Which of 12 crystals that contain gallium has a band gap of 1.5 eV, within 0.1 eV? We calculate the band gap for one candidate at a time with LDA in VASP. The structures used here come from an earlier relaxation with r2SCAN.

The mean atomic mass is already known for each candidate:

\begin{tabular}{lr}
\hline
candidate & mean atomic mass (u) \\
\hline
GaCuO2 (R-3m) & 41.3 \\
Sc3Ga2InN6 (P3m1) & 39.4 \\
GaInAg2O4 (C2/m) & 58.0 \\
GaP (zinc blende) & 50.3 \\
Ga3InB2P6 (C2) & 44.3 \\
Ga2Se3 (Cc) & 75.3 \\
Al3Ga2P5 (I-4m2) & 37.5 \\
LiGaSeS (I2\_12\_12\_1) & 46.9 \\
Al2GaInO6 (Cm) & 33.5 \\
Ga4Sb2AsP (Cm) & 78.5 \\
Ga2HgSe4 (I-4) & 93.7 \\
Sr2GaOsO6 (Fm-3m) & 53.1 \\
\hline
\end{tabular}

Earlier results for crystals that contain gallium show that those with a higher mean atomic mass mostly have a smaller band gap. This guides the choice.

The first candidate is LiGaSeS. Its band gap comes out as 2.4 eV.

Above the target, so we move to a higher mean atomic mass. Ga2Se3 has 75.3 u and gives 1.0 eV.

Linear estimate: a mean atomic mass of about 65.2 u. Nearest remaining candidate: GaInAg2O4 (58.0 u). Result: 0.4 eV.

Against the rule of thumb, GaInAg2O4 moved away from the target. Other factors than mean atomic mass matter too. We go on. As the value falls short of the target, the next candidate should have a lower mean atomic mass. This is GaP, at 50.3 u, which gives 1.4 eV.

Result: GaP, with 1.4 eV. This meets the target of 1.5 eV.